Among 12 crystals that contain phosphorus, the aim is one with a density of states near the Fermi level of 0.56 states/eV per atom, give or take 0.02 states/eV per atom. The density of states near the Fermi level is calculated with r2SCAN+D3(BJ) in GPAW for one candidate after another. For every candidate, the mean nearest-neighbour distance is known from previous calculations:

| candidate | structure | mean nearest-neighbour distance (Å) |
|---|---|---|
| AlP | rock salt | 2.513 |
| GeP | R-3m | 2.340 |
| Ca2P | R-3m | 2.824 |
| AlPTe4 | I222 | 2.496 |
| SnP | R3m | 2.530 |
| GeP | R3m | 2.338 |
| SiP2C | Pmn2_1 | 1.895 |
| ScTaP2Cl2 | P-6m2 | 2.601 |
| Zn2PCl | P-6m2 | 2.423 |
| Zn2PH | P-6m2 | 2.286 |
| AlSbP2 | P-4m2 | 2.446 |
| AlP | WC type | 2.540 |

Earlier results for crystals that contain phosphorus show that those with a larger mean nearest-neighbour distance mostly have a higher density of states near the Fermi level as well, which helps guide the choice. First up is AlSbP2, with a result of 0.34 states/eV per atom. Since the value is below the target, ScTaP2Cl2 follows, its mean nearest-neighbour distance of 2.601 Å being larger. It returns 0.56 states/eV per atom. That matches the target of 0.56 states/eV per atom, so this crystal is the one sought.